Using PET-MAD-S 1.6+D3(BJ) in UPET 0.3.1, we search for the pressure at which the lattice parameter c of AlInAs2 (P-4m2) equals 5.8407 Å, give or take 0.0060 Å. Calculations are available only at 0, 0.5, 1 and 2 GPa, so the answer has to be one of these settings.

A first calculation at 0 GPa yields 5.8823 Å. With the value too high, the relevant fact is that pressure usually shortens the lattice parameters. Accordingly the next run uses 1 GPa, giving 5.8521 Å. Still short of the target, we push on to 2 GPa, where the result is 5.8236 Å. Neither 1 GPa nor 2 GPa gives a result within the tolerance, although 5.8407 Å lies between their results and the two are adjacent settings. The best we can report is 1 GPa, with 5.8521 Å. A linear estimate places the target near 1.40 GPa.